Here the task is to find the strain along [100] under uniaxial stress that brings the volume per atom of TaW2 (Fmmm) to 16.31 Å³, with a tolerance of 0.01 Å³. The runs are done with PBEsol in VASP. The runs I have available cover -2, -1, 0, +1 and +2 % and nothing in between.

At 0 % I obtain 16.24 Å³.

I have a value that is too low. Because stretching a crystal usually gives it more volume, the next setting to try is +1 %, and it yields 16.31 Å³.

That is within the tolerance, so I stop here.